Our task is to find the pressure for which the mean nearest-neighbour distance of ZrHfCu2 (Pmma) comes to 2.62 Å, allowing a deviation of 0.01 Å. The calculations are done with MACE-MPA-0 in MACE 0.3.16. The calculations can only be run at the following settings: 0, 4, 8 and 16 GPa.

At 0 GPa, the starting point, the calculation yields 2.67 Å. The result so far is too high. Since pressure usually brings the atoms closer together, the next setting should lie on the side that corrects this, so we ran 4 GPa, which gave 2.65 Å. Drawing a straight line through the last two results, we expect the target near 10.0 GPa. We take the closest setting we can, 8 GPa, and get 2.62 Å. This result meets the target within the tolerance, so we stopped the search at this point.